Which of 8 crystals that contain magnesium reaches a shear modulus of 12.8 GPa, within 1.0 GPa? We answer by computing candidates in turn with PET-OMat-S in UPET. For each candidate, the mean nearest-neighbour distance is known from previous calculations. These values are shown below.

| candidate | structure | mean nearest-neighbour distance (Å) |
|---|---|---|
| MgMnTeSe | Pmm2 | 2.62 |
| Mg6SnAs | Amm2 | 2.92 |
| MgHgS2 | P6_3mc | 2.50 |
| Mg4Te2SeS | P3m1 | 2.62 |
| Mg4Cd4Se3S5 | R3m | 2.54 |
| CaMgAl8Co2 | Cmmm | 2.53 |
| MgZn3C4N8 | C2 | 1.43 |
| Mg3BeO4 | I-42m | 1.81 |

Among crystals that contain magnesium, those with a larger mean nearest-neighbour distance mostly have a lower shear modulus, according to earlier results. The search uses this trend. The first candidate is Mg4Cd4Se3S5. Its shear modulus comes out as 16.8 GPa. The result is too high. We therefore pick a crystal with a larger mean nearest-neighbour distance: MgMnTeSe, at 2.62 Å. It gives 12.4 GPa. With this result inside the tolerance, the search identifies this crystal and stops.